**Matching a set volume per atom within crystals of four elements**

Which of 10 crystals of four elements has a volume per atom of 33.8 Å³, within 0.8 Å³? The volume per atom is calculated for one candidate at a time with PET-OMat-S in UPET 0.3.1. The table below lists the mean atomic mass already known for each candidate.

| candidate | structure | mean atomic mass (u) |
|---|---|---|
| YAl2InN4 | Pmmm | 39.2 |
| CoNiIrSi6 | P3m1 | 53.2 |
| ZnCd2TeSe2 | Immm | 96.0 |
| ZrHfSiGe | P2_1/m | 92.6 |
| Al2Ga2PN3 | Fmm2 | 33.3 |
| Ta5Nb2WC6 | Pm | 96.2 |
| Cs3RbAu7Sn2 | R3m | 161.6 |
| Al4SbAsP2 | Cm | 45.8 |
| SnPb4Te4Se | R3m | 153.7 |
| GaIn3As3P | Pmm2 | 83.7 |

Earlier results for crystals of four elements show that those with a higher mean atomic mass mostly have a larger volume per atom. This guides the choice. First calculated: Al2Ga2PN3, at 13.2 Å³. The value is below the target, so SnPb4Te4Se comes next. Its mean atomic mass, 153.7 u, is higher, and its result is 33.9 Å³. The target value 33.8 Å³ is met by this crystal, and the search stops.